This search concerns TlCl (rock salt) and its minimum direct gap. The target is 2.00 eV, with a tolerance of 0.01 eV. The setting to vary is the biaxial strain in the (110) plane, and the runs use PBEsol in SIESTA 5.4.2. The available settings are limited to -2, -1, 0, +1 and +2 %.

The first setting tried is 0 %. The calculation gives 2.08 eV.

This value is too high. One run does not show which way to go. A second run is therefore made at +1 %. It gives 2.09 eV.

The value moved away from the target. We therefore try -1 %, in the opposite direction. This gives 2.02 eV.

A straight line through the last two runs reaches the target at about -1.6 %. The nearest available setting is -2 %. It gives 1.96 eV.

No available setting meets the target. The results for -2 % and -1 % lie on either side of 2.00 eV. Both miss the tolerance. The closest is -1 %, which gives 2.02 eV. Straight-line interpolation puts the target at about -1.3 %.

The following table collects every run described so far. The rows follow the order of the calculations.

```json
[
  {"strain (%)": 0, "minimum direct gap (eV)": 2.08},
  {"strain (%)": 1, "minimum direct gap (eV)": 2.09},
  {"strain (%)": -1, "minimum direct gap (eV)": 2.02},
  {"strain (%)": -2, "minimum direct gap (eV)": 1.96}
]
```